This search covers 10 antimony-doped crystals. The goal is a change in volume per atom of 4.97 % within 0.20 %, and candidates are calculated one after another using SevenNet-0 in SevenNet 0.13.0. The distances to the site's neighbours of the candidates, known from earlier calculations, are as follows:

```
candidate   crystal structure                                                                defect  mean distance to neighbours (Å)
Zn6SeS5                  P3m1                                            Sb-doped, cell of 48 atoms                            2.544
Na3PSe4               P-42_1c                                            Sb-doped, cell of 32 atoms                            2.535
Mg4ZnO5                  R-3m                                            Sb-doped, cell of 40 atoms                            2.324
SnPb4Se5                 R-3m                                            Sb-doped, cell of 40 atoms                            3.148
ZnCd2TeSeS               Pmm2                                            Sb-doped, cell of 24 atoms                            2.700
SiGe2C                   P3m1                                            Sb-doped, cell of 36 atoms                            2.276
Mg2HgSeS2                P3m1                                            Sb-doped, cell of 24 atoms                            2.733
MgCdTe2                  P3m1  Sb-doped, +1.6% biaxial strain in the (0001) plane, cell of 36 atoms                            2.775
ZnGa2O4                spinel                                            Sb-doped, cell of 28 atoms                            2.150
In3AsP2                 I-4m2                                            Sb-doped, cell of 30 atoms                            2.796
```

In earlier results for antimony-doped crystals, candidates with a larger distance to the site's neighbours mostly showed a smaller change in volume per atom. That trend guides the selection here.

Run 1: Sb-doped ZnCd2TeSeS, giving 3.13 %.

To bring the value up toward the target, we try a smaller distance to the site's neighbours. Sb-doped Mg4ZnO5, at 2.324 Å, gives 4.90 %.

This crystal falls within the tolerance of the target, so the search ends with it.